# Selecting among crystals of space group P3m1 that contain chlorine by transverse speed of sound

Calculations with UPET 0.3.1 at the PET-OMat-S level are applied to 9 crystals of space group P3m1 that contain chlorine, one at a time, to find a crystal whose transverse speed of sound is 1.68 km/s within 0.04 km/s. As a starting point, the volume per atom of every candidate is available from earlier calculations, and these values are given in the following table.

| candidate | volume per atom (Å³) |
|---|---|
| Cu2NCl | 14.8 |
| Cd2AsCl | 31.2 |
| CoNiPCl | 15.6 |
| Fe2NCl | 13.3 |
| Cs3SbAsCl9 | 34.5 |
| Co2NCl | 12.9 |
| MgCdAsCl | 29.3 |
| Sr2SbCl | 40.6 |
| Cd2PCl | 29.5 |

Among crystals of space group P3m1 that contain chlorine, earlier results indicate that a larger volume per atom mostly goes together with a lower transverse speed of sound, which served as a guide in selecting the next candidate.

1. The search starts with CoNiPCl, for which the calculation gives 1.85 km/s.
2. The value lies above the target, which points to a candidate whose volume per atom is larger. For MgCdAsCl, with 29.3 Å³, the result is 1.69 km/s.

The crystal thus satisfies the requirement, and the search concluded after two runs.